## Matching a desired transverse speed of sound within crystals that contain silicon

Calculations with PET-OMat-S in UPET were performed for one candidate at a time, in order to identify among 11 crystals that contain silicon one whose transverse speed of sound is 1.90 km/s, within 0.08 km/s.

The candidates are listed below together with their known mean atomic mass.

```
candidate       structure  mean atomic mass (u)
ZnNiSi2O6            C2/c                 27.62
ZrTiSi2Ge2             P2                 56.75
HfIrSi2              Pmma                106.72
Li2FeSiO4           I-42m                 20.23
Ni7Si4              P-6m2                 47.56
Si3Sn3N8               Pm                 39.46
NiMoSi       half-Heusler                 60.91
ZnCuAgSiTe4           I-4                 96.91
Co2Ni3Si10           R-3m                 38.32
CoPt3Si4               Pm                 94.56
Pd5PtSi2Ge           Amm2                 95.11
```

In the search, use was made of the tendency, seen in earlier results for crystals that contain silicon, of a higher mean atomic mass to go mostly with a lower transverse speed of sound.

1. The calculation for Si3Sn3N8, taken first, gave 3.43 km/s.
2. Too high a result led to the choice of a crystal with a higher mean atomic mass, namely Pd5PtSi2Ge (95.11 u), which yielded 2.06 km/s.
3. Drawing a straight line through the last two results gives a mean atomic mass of about 101.61 u. Calculation of ZnCuAgSiTe4, the nearest remaining candidate at 96.91 u, yielded 1.88 km/s.

The calculation for ZnCuAgSiTe4 gave 1.88 km/s, which satisfies the target of 1.90 km/s, after three runs in total.